In this part I wanted to find out at which pressure the lattice parameter a of Co2Cu4PdPt (P4mm) reaches 2.6283 Å, within 0.0030 Å. To answer this I ran calculations with PBE in VASP. Only 0, 5, 10 and 15 GPa could be used as settings in my runs.

The first calculation was at 0 GPa, and the result was 2.6831 Å. Because pressure usually shortens the lattice parameters, and my value was too high, I tried 10 GPa next and obtained 2.6441 Å. Using the last two runs for a linear estimate, I expected the target at roughly 14.1 GPa. At 15 GPa, the closest setting I had, the result was 2.6282 Å. Since this lies within the tolerance, I took it as the final result and stopped.